At what pressure does the volume per atom of MoTe2 (P6_3/mmc) come to 24.21 Å³, within 0.06 Å³? Calculations with PBE+D3(BJ) in the unnamed plane-wave code answer this. The available settings are limited to -1, 0, 0.3 and 5 GPa.

The first run, at 0.3 GPa, gives 24.01 Å³.

Our current value is too low, and pressure lowers the volume per atom. The search therefore moves to 0 GPa, which gives 24.17 Å³.

The result falls within the tolerance, so the search is finished after two runs.